# Screening of crystals that contain lithium for formation energy

The aim is to find, among 11 crystals that contain lithium, one with a formation energy of −0.4268 eV/atom to within 0.1000 eV/atom. Candidates are calculated one after another using PBEsol in VASP 6.6.1.

For each candidate, the mean nearest-neighbour distance is known from earlier calculations and is given here.

<table>
<tr><th>candidate</th><th>structure</th><th>mean nearest-neighbour distance (Å)</th></tr>
<tr><td>LiGaS2</td><td>Pmmm</td><td>2.393</td></tr>
<tr><td>LiAgF2</td><td>I-42d</td><td>1.975</td></tr>
<tr><td>LiAsO3</td><td>R-3</td><td>1.871</td></tr>
<tr><td>Li2AlGaTe4</td><td>I-4</td><td>2.651</td></tr>
<tr><td>LiInSe2</td><td>P3m1</td><td>2.516</td></tr>
<tr><td>LiO</td><td>P4_2/mmc</td><td>1.905</td></tr>
<tr><td>SrLi2Nb2O7</td><td>I4/mmm</td><td>2.026</td></tr>
<tr><td>LiSbTe2</td><td>Fd-3m</td><td>2.993</td></tr>
<tr><td>LiAu8</td><td>I4/mmm</td><td>2.814</td></tr>
<tr><td>LiScO2</td><td>I4_1/amd</td><td>2.096</td></tr>
<tr><td>LiHg2Bi</td><td>Heusler</td><td>3.134</td></tr>
</table>

Among crystals that contain lithium, a larger mean nearest-neighbour distance has mostly gone with a higher formation energy in earlier results. The choice of candidate follows this.

As a starting point, SrLi2Nb2O7 is calculated, giving a formation energy of −2.7943 eV/atom. Since the result falls short of the target, the next candidate is LiHg2Bi, with a larger mean nearest-neighbour distance of 3.134 Å. Its result is −0.1733 eV/atom. Joining the last two results by a straight line gives a mean nearest-neighbour distance of roughly 3.027 Å for the target. With a mean nearest-neighbour distance of 2.993 Å, LiSbTe2 is the closest of those left, and its result is −0.4460 eV/atom. In total three runs were needed to find the crystal that was looked for.